Which of 10 crystals of four elements has a density of 3.102 g/cm³, within 0.300 g/cm³? We calculate the density for one candidate at a time, with PBEsol in SIESTA.

The mean atomic mass needs no new calculation. The table shows it for each candidate.

| candidate | structure | mean atomic mass (u) |
|---|---|---|
| CoPdPtRu | Pmmm | 115 |
| Na2GaBC2 | P-6m2 | 25 |
| Mg2ZnSe2S | Cmc2_1 | 51 |
| Hf2WSiO8 | Pm | 58 |
| AlGaAu2O4 | R-3m | 69 |
| Y2ScAlO6 | R-3 | 35 |
| Ga2SbAs2P | Cm | 74 |
| TiNb2MoN4 | P3m1 | 48 |
| Na2PbClF6 | Fm-3m | 40 |
| MnInCdCu | P4mm | 86 |

We draw on earlier results for crystals of four elements. In these, a higher mean atomic mass mostly means a higher density. That steers the choice.

The first candidate is MnInCdCu. Its density comes out as 8.790 g/cm³. Too high. Na2PbClF6 has a lower mean atomic mass, 40 u. Its result is 3.283 g/cm³. This crystal meets the target. No further calculation is needed.